The task is to find the biaxial strain in the (0001) plane that brings the static permittivity of AlBN2 (P3m1) to 9.41, within 0.05. Each run is a calculation with PBE in VASP. The choice of setting is limited. A run can be made at -4.5, -3, -1.5 and 0 % only.

The first setting is −3 %. It gives 9.06.

The value is below the target. The direction to move is not yet known, so we try 0 %. The result is 9.86.

A straight line through the last two runs reaches the target at about −1.7 %. The nearest available setting is −1.5 %. It gives 9.39.

This lies within the tolerance of the target, so the search ends.